The question is which of 10 crystals that contain indium has an elastic constant C12 of 54.7 GPa, within 3.0 GPa. The elastic constant C12 is calculated for one candidate at a time, with MACE-MPA-0 in MACE.

The formation energy of every candidate is known from earlier calculations. It is shown below.

| candidate | structure | formation energy (eV/atom) |
|---|---|---|
| Zr2InSi | P6_3/mmc | -0.4569 |
| Li4GaIn2As | R-3m | -0.3224 |
| InNi2AuSb | P3m1 | -0.1654 |
| GdScIn | P6_3/mmc | -0.3480 |
| ZnGaIn3CdO8 | R3m | -1.6693 |
| YGa2InO6 | P-3m1 | -2.3602 |
| YScIn2O6 | R3 | -2.6816 |
| ZnInCdNi | P4mm | 0.0600 |
| InAgBi2 | P-6m2 | 0.0593 |
| GaIn6P7 | R3 | -0.2526 |

Earlier results for crystals that contain indium show a pattern. Those with a higher formation energy mostly have a lower elastic constant C12. This guides our choice among them. First, InAgBi2 is calculated. Its elastic constant C12 is 40.1 GPa. The result is too low. The search moves to a lower formation energy. The next candidate is GdScIn, at -0.3480 eV/atom. It yields 55.6 GPa. This crystal meets the target within the tolerance. No further candidates are needed.